Al3Ga3SbAs5 (P3m1): setting the density by adjusting the biaxial strain in the (0001) plane

The question was at which biaxial strain in the (0001) plane the density of Al3Ga3SbAs5 (P3m1) reaches 4.43 g/cm³, to within 0.01 g/cm³. I've tried to answer it with PBEsol calculations in GPAW. The set-up only allows runs at -2, -1, 0, +1 and +2 %, so I can't check any intermediate values.

At 0 %, the starting point, the result was 4.55 g/cm³. Because stretching a crystal usually lowers its density, a value that is too high tells you which side of the range to search. I therefore went to +2 % and got 4.42 g/cm³. That falls within the tolerance, so no further runs were needed.